Crystals that contain germanium screened for a given Debye temperature

We searched 11 crystals that contain germanium for one with a Debye temperature of 441.44 K, within 10.00 K, calculating the Debye temperature of each candidate in turn with SevenNet-l3i5 in SevenNet.

The table below gives the mean atomic mass of every candidate, which was known beforehand.

| candidate | structure | mean atomic mass (u) |
|---|---|---|
| Ti3Co3SiGe2 | P-6 | 54.9 |
| Si2GeC | P-4m2 | 35.2 |
| Hf2SiGeO8 | C222 | 48.8 |
| Zr3Co3SiGe2 | P-6 | 69.3 |
| Si3GeC2 | Cm | 30.2 |
| LuYSiGeO7 | P1 | 43.3 |
| Ge2SnTeSe2 | P-3m1 | 91.6 |
| Mg2SiGeO6 | Cc | 24.5 |
| Mg2TiGeO6 | C2/m | 26.5 |
| Ge7Sn3 | Imm2 | 86.5 |
| Ta4Si7Ge | Imm2 | 82.8 |

The choice of the next candidate followed earlier results for crystals that contain germanium, in which a higher mean atomic mass was mostly accompanied by a lower Debye temperature.

The first candidate was Zr3Co3SiGe2, whose Debye temperature came out at 372.62 K. That was too low, so a crystal with a lower mean atomic mass came next: Ti3Co3SiGe2, whose mean atomic mass was 54.9 u. It gave 406.40 K. A straight line through the last two results put the target at a mean atomic mass of about 40.0 u. Of the candidates left, LuYSiGeO7 came nearest, at 43.3 u, and it gave 446.33 K. That result matched 441.44 K within the tolerance, so the search stopped after three runs.